For ZrSiO4 (I4_1/amd), the question is which pressure brings the lattice parameter a to 6.62 Å within 0.01 Å. Calculations with PBE in Quantum ESPRESSO 7.5 were used to find out. Only a fixed set of settings was available for the calculations, namely 0, 5, 10 and 20 GPa, so the answer has to be one of these.

The first run, at 20 GPa, gives 6.48 Å. It is known that pressure usually shortens the lattice parameters. As the result up to this point was too low, this pointed towards 10 GPa, which gave 6.56 Å. The last step went the right way but not far enough, so the next run was further on, at 5 GPa. It gives 6.62 Å. This is close enough to 6.62 Å to meet the tolerance, and so the search ended.